Selecting from crystals of three elements by effective hole mass

This search goes through 10 crystals of three elements, calculating the effective hole mass of each in turn with PBE in GPAW, until one reaches 4.97 mₑ within 0.05 mₑ.

Known values of the minimum direct gap, from earlier calculations, for each candidate:

```json
[
  {"candidate": "AlGa5N6", "structure": "P3m1", "minimum direct gap (eV)": 1.859},
  {"candidate": "ScTaO4", "structure": "P-4m2", "minimum direct gap (eV)": 2.890},
  {"candidate": "CoAsP", "structure": "P2_1", "minimum direct gap (eV)": 0.381},
  {"candidate": "K2HCl", "structure": "R-3m", "minimum direct gap (eV)": 4.157},
  {"candidate": "HfNF", "structure": "P-1", "minimum direct gap (eV)": 2.986},
  {"candidate": "Si3Pb2C5", "structure": "C2", "minimum direct gap (eV)": 2.009},
  {"candidate": "Ti3Si3N8", "structure": "P-6", "minimum direct gap (eV)": 2.124},
  {"candidate": "TiPtSi", "structure": "half-Heusler", "minimum direct gap (eV)": 1.738},
  {"candidate": "Li2CN2", "structure": "I4/mmm", "minimum direct gap (eV)": 3.729},
  {"candidate": "PbTiO3", "structure": "I4/m", "minimum direct gap (eV)": 2.339}
]
```

For crystals of three elements, a larger minimum direct gap has mostly gone with a larger effective hole mass in earlier results. The choice is guided by that.

First up: Ti3Si3N8, with an effective hole mass of 1.83 mₑ.

With the value too low, K2HCl is tried next for its larger minimum direct gap of 4.157 eV. Result: 4.99 mₑ.

That matches the target of 4.97 mₑ, so this is the crystal the search was looking for. Total: two runs.